### Data on W2MoN3 (Amm2): biaxial strain in the (001) plane and the resulting volume per atom

This section records a search for the biaxial strain in the (001) plane that brings the volume per atom of W2MoN3 (Amm2) to 10.21 Å³, with a tolerance of 0.02 Å³. All runs use r2SCAN in VASP. Calculations are available only at the following settings: -1, 0, +1 and +2 %.

Starting at +2 %, the result is 10.48 Å³.

It is known that stretching a crystal usually gives it more volume. With the current value too high, the next run therefore uses 0 % and returns 10.21 Å³.

The result agrees with the target of 10.21 Å³ within the tolerance, so the search stops here.